We want to find the share of Si replaced by Cd at which CoSi2 (fluorite) has a distance to the site's neighbours of 2.4957 Å, give or take 0.0100 Å. To find it, we run r2SCAN in VASP. The set of possible runs is limited to 0, 6.25, 12.5 and 25 %.

Starting at 25 %, the result is 2.5230 Å. So the opening run was at the edge of the range, and it gave too high a value. There is no room to go further out, which means every remaining candidate is on one side. We take 6.25 % next and get 2.4486 Å. Using a straight line through the two latest runs, we'd expect the target at about 18.1 %. We run the nearest setting, 12.5 %, and get 2.4903 Å. That is within the tolerance, so the search ends here, after three runs.